At which pressure does the density of Ga2Pt (antifluorite) reach 10.420 g/cm³, within 0.030 g/cm³? Calculations with PET-OMat-S in UPET answer this. The search is limited to the settings 0, 2, 4 and 6 GPa, since runs are possible there and nowhere else.

Starting at 0 GPa, the calculation gives 10.183 g/cm³. The current result is too low, and pressure raises the density. The search therefore continues with 2 GPa, which gives 10.404 g/cm³. That lies within the tolerance around the target of 10.420 g/cm³. The search stops here.